Which of 11 crystals of two elements has a mean nearest-neighbour distance of 1.96 Å, within 0.04 Å? The mean nearest-neighbour distance is calculated with PBEsol+D3(BJ) in the unnamed code, one candidate at a time. The table gives the mean atomic mass, already known, for every candidate.

```
candidate	structure	mean atomic mass (u)
ZrO2	CdI2 type	41.07
SiGe	zinc blende	50.36
Ti2O3	R-3c	28.75
CaAl2	cubic Laves	31.35
Al2O3	R3m	20.39
WS2	R3m	82.65
Al2O3	C2/m	20.39
LuAl2	cubic Laves	76.31
HgTe	zinc blende	164.09
MgO2	Pa-3	18.77
BP	zinc blende	20.89
```

For crystals of two elements, earlier results link a higher mean atomic mass mostly to a larger mean nearest-neighbour distance. The search uses this to choose candidates. First candidate: LuAl2, giving 2.83 Å. To bring the value down, Al2O3 (R3m) with a lower mean atomic mass (20.39 u) is calculated next: 1.86 Å. A linear estimate from the last two results places the target near a mean atomic mass of 26.15 u. The closest remaining candidate is Ti2O3, at 28.75 u, giving 1.98 Å. This crystal meets the target 1.96 Å within the tolerance and ends the search after three runs.